Using PET-MAD-S 1.6 in UPET, we searched for the biaxial strain in the (111) plane at which the maximum zone-centre phonon frequency without LO shift of FeSi (P2_13) equalled 460 cm⁻¹ within 1 cm⁻¹. Runs could be carried out only at -1, 0, +1 and +2 %, so the search was restricted to these settings.

The first run, at -1 %, gave 481 cm⁻¹. With the first run at the end of the available range and its result too high, every remaining candidate lay on one side. We took +1 % next and obtained 463 cm⁻¹. Since the last step had not gone far enough, we continued to +2 %, which gave 460 cm⁻¹. The value was within the tolerance of the target, which ended the search.